## Finding the strain along [001] under uniaxial stress that gives GaInTeSe (P2/m) a chosen transverse strain

For GaInTeSe (P2/m), what strain along [001] under uniaxial stress gives a transverse strain of -0.386 % within 0.040 %? Calculations with r2SCAN, done in VASP, will tell us. Runs were not possible at arbitrary settings. We could use -1.6, -0.8, +0.8 and +1.6 % and no others.

At +0.8 %, the starting point, the calculation yields -0.226 %. The result so far is too high. Since a crystal that is stretched in one direction usually shrinks across it, the next setting should lie on the side that corrects this, so we ran +1.6 %, which gave -0.413 %. This meets the target within the tolerance, and the search stops here. All together, two runs were made.